This search examines 11 crystals of space group P-4m2 for a formation energy of -0.85 eV/atom, with a tolerance of 0.07 eV/atom. Each candidate is calculated individually with TPSS, using VASP. The table below lists the volume per atom of the candidates, taken from earlier calculations.

| candidate | volume per atom (Å³) |
|---|---|
| HfSnN2F2 | 11.94 |
| AlInSbP | 27.70 |
| GaAlN2 | 11.07 |
| ScInN2 | 15.30 |
| YGaN2 | 14.84 |
| SiSn2Pb | 33.18 |
| AlInSbAs | 29.27 |
| ZrGeO4 | 10.76 |
| Al2SbAs | 26.45 |
| Si3Sn | 23.69 |
| AlPN2 | 10.79 |

The choice of candidates is guided by earlier results for crystals of space group P-4m2, in which a larger volume per atom mostly accompanies a higher formation energy.

The search begins with GaAlN2, which gives -0.99 eV/atom. Since the result is too low, the search moves to a larger volume per atom. The candidate YGaN2, whose volume per atom is 14.84 Å³, gives -0.82 eV/atom. This result matches the target within the tolerance, so the crystal is the one being looked for. The search required two runs.